The aim is to find the strain along a shortest lattice vector under uniaxial stress at which the band gap of GeSnSe2S2 (single layer) equals 0.73 eV to within 0.01 eV. Calculations were performed with r2SCAN in VASP. Within this data set, the setting takes the values -2.4, -1.2, 0, +1.2 and +2.4 % only.

Starting at -1.2 %, the calculation gives 0.57 eV.

This is below the target. A single run does not show which direction to take, so a second run was made at -2.4 %, giving 0.44 eV.

The last two results, connected by a straight line, meet the target at about +0.3 %. At 0 %, the closest available setting, the result is 0.69 eV.

The previous change moved the value toward the target without reaching it. Continuing in the same direction, the run at +1.2 % gives 0.73 eV.

This meets the target within the tolerance, so the search terminates.